**Adjusting the biaxial strain in the (0001) plane to reach a wanted band gap in PbSbAsO6 (P-31c)**

The task is to find the biaxial strain in the (0001) plane that brings the band gap of PbSbAsO6 (P-31c) to 1.77 eV, within 0.04 eV. Each run is a calculation with PBEsol in VASP 6.6.1. The calculations are limited to the settings -2.4, -1.2, 0, +1.2 and +2.4 %.

A first calculation at 0 % yields 1.96 eV. The result is above the target. To learn which way the value moves, we run at -1.2 %. This gives 2.17 eV.

From the last two points, a straight line predicts the target at roughly +1.1 %. We choose +1.2 %, which is closest. The result is 1.75 eV. This lies within the tolerance, so we are done.

The table below lists all runs described above. They appear in the order in which they were made.

```
strain (%),band gap (eV)
0,1.96
-1.2,2.17
1.2,1.75
```